### Target mean nearest-neighbour distance for NaCoO2 (R-3m): search over the biaxial strain in the (0001) plane

This page records a search for the biaxial strain in the (0001) plane that gives NaCoO2 (R-3m) a mean nearest-neighbour distance of 2.0049 Å, within 0.0020 Å. All runs were made with PBEsol in VASP. Runs can be performed at the following settings only: -2, -1, 0, +1 and +2 %.

First, 0 % is tried. This gives 2.0225 Å.

Because stretching a crystal usually moves its atoms apart, a value that is too high indicates on which side the next setting should lie. The setting -2 % was taken and yielded 2.0062 Å.

Since the tolerance is satisfied, the search stops at this point, after two runs.